## Finding a target surface energy within films that contain aluminium

Among 10 films that contain aluminium, we look for a surface energy of 0.788 J/m², allowing a tolerance of 0.080 J/m². The surface energy is computed with PET-OMAD-S+D3(BJ) in UPET, one candidate at a time. As a starting point, the table below gives the mean nearest-neighbour distance of each candidate, taken from earlier calculations.

```
candidate        crystal structure    film  mean nearest-neighbour distance (Å)
AlBN2(010)                  Pmc2_1  10.0 Å                                1.649
AlInP2(100)                 Pmn2_1   6.0 Å                                2.374
YScAlN3(11-20)                P3m1   8.0 Å                                2.070
GaAlSb2(11-20)                 R3m   8.7 Å                                2.630
Al2Ga3P5(11-20)                R3m   5.8 Å                                2.322
Al2Fe(001)                  I4/mmm  12.7 Å                                2.438
AlB2N3(100)                  I-4m2   6.8 Å                                1.583
Al4SbAsP2(010)                  Cm   6.1 Å                                2.385
Al4GaSb5(100)                 Imm2   6.5 Å                                2.637
AlP(110)               zinc blende  13.6 Å                                2.332
```

In films that contain aluminium, as earlier results show, those with a larger mean nearest-neighbour distance mostly have a lower surface energy. The search is directed accordingly. For YScAlN3(11-20), the first candidate, the surface energy comes out as 2.876 J/m². The value exceeds the target, so we turn to a larger mean nearest-neighbour distance and calculate Al4GaSb5(100) (2.637 Å), which yields 0.844 J/m². This crystal matches the target of 0.788 J/m² within the tolerance and is the one that was looked for.